**Selection of a candidate from crystals that contain nitrogen on the basis of band gap**

Which of 13 crystals that contain nitrogen has a band gap of 2.0 eV within 0.1 eV? To answer this, candidates were calculated one after another using PBE+D3(BJ) as implemented in the unnamed code. Each candidate's volume per atom is already known from earlier calculations, and the values are tabulated as follows.

```
candidate      structure  volume per atom (Å³)
CdH4C4N2Cl2          P-1                 14.19
BN                  Fmm2                  9.08
CdH4C4N2Cl2         C2/m                 12.93
Si3N4              I-43d                  9.59
GaN             wurtzite                 11.52
HgH4C4N2Cl2          P-1                 13.33
HfN            rock salt                 11.53
BH12C3N              R3m                  7.95
HgC2S2N2            C2/m                 19.87
GaN          zinc blende                 11.52
AlN            rock salt                  8.21
Ge3N4             P6_3/m                 12.52
BH8C2N               P-1                  7.95
```

Previous results for crystals that contain nitrogen show a general tendency for the band gap to be smaller when the volume per atom is larger, and candidates were chosen with this in mind.

1. Starting with Si3N4, the calculated band gap is 4.1 eV.
2. Being above the target, this result points to a larger volume per atom. HgH4C4N2Cl2, with 13.33 Å³, was therefore calculated next and gives 2.3 eV.
3. A straight line through the last two results puts the target at a volume per atom of about 13.95 Å³. Of the remaining candidates, CdH4C4N2Cl2 (P-1) comes closest (14.19 Å³), and it gives 2.0 eV.

The target of 2.0 eV is met by CdH4C4N2Cl2 (P-1), at 2.0 eV, after three runs in total.